InAlN2 (P3m1): locating the share of N replaced by C that yields a chosen lattice parameter c

The aim is to find the share of N replaced by C that brings the lattice parameter c of InAlN2 (P3m1) to 5.6616 Å, within a tolerance of 0.0080 Å. The calculations are carried out with PET-OMat-S in UPET 0.3.1. The accessible settings are limited to 0, 5.56, 12.5 and 25 %, and the answer is therefore confined to these values.

The initial run at 0 % returned 5.4978 Å. Because the first run was made at the extreme setting and its result was too low, the search can proceed in one direction only. The run at 5.56 % followed and gave 5.5094 Å. The change was in the right direction but insufficient, so the setting was moved further, to 25 %. It gave 5.6584 Å. The target is thus met within the tolerance, and the search concludes.